Out of 12 crystals of space group Cm, I wanted one whose minimum direct gap came to 1.334 eV within 0.100 eV. I ran PBE calculations in Quantum ESPRESSO 7.5, one candidate after another. Earlier calculations had given the mean nearest-neighbour distance for every candidate, listed below.

```
candidate    mean nearest-neighbour distance (Å)
CuAg2TeS3Cl                                 2.39
MgZnCd2Te4                                  2.76
Y2ScInN4                                    2.32
Cd4Se3S                                     2.63
Sc2AlGaB2N6                                 1.73
Mg3BeO4                                     1.82
TiSiN2O                                     1.73
CdPbS2                                      2.81
ZrHfPb2O6                                   2.12
Sc3AlGa2N6                                  1.99
Y2In3BP6                                    2.41
MgGe2PbN4                                   1.95
```

For crystals of space group Cm, a larger mean nearest-neighbour distance had mostly gone with a smaller minimum direct gap in earlier results. I chose candidates with that in mind.

First I calculated ZrHfPb2O6. Its minimum direct gap was 3.065 eV. Too high, so I moved to a larger mean nearest-neighbour distance and tried MgZnCd2Te4, whose mean nearest-neighbour distance is 2.76 Å. The result was 0.994 eV. From a linear estimate based on the last two results, the target corresponded to a mean nearest-neighbour distance of roughly 2.65 Å. The closest remaining candidate was Cd4Se3S, at 2.63 Å, which gave 0.587 eV. The step to Cd4Se3S led away from the target, against expectation, so the mean nearest-neighbour distance did not tell the whole story. The search continued. Since the value was too low, I went for Y2ScInN4, with a smaller mean nearest-neighbour distance of 2.32 Å. It came out at 1.370 eV. With this crystal inside the tolerance, the search was complete after four runs.